Which of 11 crystals of space group I4/mmm has a maximum zone-centre phonon frequency without LO shift of 339 cm⁻¹, within 30 cm⁻¹? To answer this, the maximum zone-centre phonon frequency without LO shift is computed for each candidate in turn, with PBE in the unnamed code.

For each candidate, the mean nearest-neighbour distance has been determined in earlier calculations:

```
candidate  mean nearest-neighbour distance (Å)
BaRu2As2                                  2.65
Nb2S5                                     2.34
CsAuI3                                    2.99
Cs2RbI3                                   3.82
Cr2Tl                                     2.57
PtRu2                                     2.64
LaB2                                      1.93
TaAl2Ni                                   2.69
CaO2                                      1.82
YAlIn2N4                                  2.16
Y2ScGaN4                                  2.32
```

In selecting candidates, use was made of the observation that crystals of space group I4/mmm with a larger mean nearest-neighbour distance mostly have a lower maximum zone-centre phonon frequency without LO shift, according to earlier results. The first candidate is YAlIn2N4, with a calculated maximum zone-centre phonon frequency without LO shift of 578 cm⁻¹. This result is too high, so a crystal with a larger mean nearest-neighbour distance is taken next: Cr2Tl, with 2.57 Å. It gives 322 cm⁻¹. This crystal is therefore the one sought.